Selection among crystals that contain silicon by maximum zone-centre phonon frequency without LO shift

Calculations with PBE in the unnamed code, performed for one candidate at a time, were used to find which of 10 crystals that contain silicon has a maximum zone-centre phonon frequency without LO shift of 1256.9 cm⁻¹, within 30.0 cm⁻¹. Values of the mean nearest-neighbour distance from earlier calculations are available for all candidates and are collected in the table below.

| candidate | structure | mean nearest-neighbour distance (Å) |
|---|---|---|
| NiIrSi2 | Pmc2_1 | 2.346 |
| Al4SiC2 | R-3m | 2.061 |
| TiPtSi2 | Pmc2_1 | 2.433 |
| Si5SnC6 | P3m1 | 1.908 |
| SiC11 | Cm | 1.568 |
| MoSiAs | P4/nmm | 2.570 |
| SiGe2SnO8 | Pmmm | 1.889 |
| Pd2SiGe | Pmc2_1 | 2.479 |
| VCoSi | half-Heusler | 2.346 |
| Si9Ge3N16 | P1 | 1.752 |

For crystals that contain silicon, earlier results indicate that the maximum zone-centre phonon frequency without LO shift is mostly lower where the mean nearest-neighbour distance is larger. This served as a guide in the search.

1. We began with TiPtSi2, whose maximum zone-centre phonon frequency without LO shift comes out as 445.2 cm⁻¹.
2. The result falls short of the target. Moving to a smaller mean nearest-neighbour distance, we calculated SiC11 (1.568 Å) and obtained 1264.1 cm⁻¹.

This crystal is therefore the one sought, and the search ended after two runs.